Candidates are 11 crystals of space group R3. Want band gap at 4.145 eV, within 0.200 eV. GLLB-SC in GPAW 26.7.0, one at a time. Geometry came from an earlier relaxation with PBE, not with the method used here. Mean atomic mass is already known for every candidate. Listed below.

| candidate | mean atomic mass (u) |
|---|---|
| Na2TiWO6 | 37 |
| Mg5ZnSe6 | 55 |
| ScAl2GaO6 | 26 |
| KLiTa2O6 | 50 |
| NaLiNbSbS6 | 44 |
| AlB5N6 | 14 |
| Li2HfWO6 | 47 |
| Ga2InBiO6 | 56 |
| ZnCdSn2O6 | 51 |
| Hf3Si3N8 | 52 |
| ZnCd5Se6 | 92 |

We pick using a trend seen before in crystals of space group R3. Those with a higher mean atomic mass mostly have a smaller band gap. The trend is not assumed beyond crystals of space group R3.

First calculation, Li2HfWO6: 5.216 eV. Over target, so higher mean atomic mass next. Candidate Ga2InBiO6, mean atomic mass 56 u. Result: 3.348 eV. From the last two results, a straight line points to a mean atomic mass of about 52 u. Ran Hf3Si3N8 (52 u): 4.865 eV. The value is too high. With a higher mean atomic mass of 55 u, Mg5ZnSe6 is next and gives 4.229 eV. That matches the target of 4.145 eV. This is the crystal we looked for.